Finding a suitable effective electron mass among crystals that contain cadmium

The aim is to find, among 9 crystals that contain cadmium, a crystal whose effective electron mass is 0.100 mₑ to within 0.005 mₑ. Candidates were calculated one after another using rSCAN in GPAW. The geometries were taken from an earlier relaxation performed with PBEsol. Earlier calculations provide the band gap for every candidate, as given in the following table.

| candidate | band gap (eV) |
|---|---|
| ZnIn4CdO8 (F-43m) | 1.67 |
| MgCdTe2 (P-4m2) | 2.03 |
| CdSe (zinc blende) | 1.03 |
| ZnCdTe2 (P-4m2) | 1.41 |
| MgZnCd2Te4 (P3m1) | 1.52 |
| ZnGa4CdO8 (F-43m) | 2.58 |
| MgZnCd2Te4 (Pmm2) | 1.72 |
| BeCdSeS (P3m1) | 2.40 |
| ZnAl4CdO8 (F-43m) | 3.86 |

Among crystals that contain cadmium, a larger band gap has in earlier results mostly gone together with a larger effective electron mass, and the search makes use of this. The value obtained for ZnIn4CdO8, the starting candidate, is 0.205 mₑ. The next candidate is CdSe, selected for its smaller band gap of 1.03 eV, since the previous value was too high. Its result is 0.092 mₑ. Linear estimate from the last two points: target at a band gap of about 1.08 eV. Closest remaining candidate: ZnCdTe2, at 1.41 eV. Result: 0.103 mₑ. This crystal meets the target within the tolerance and is the one sought.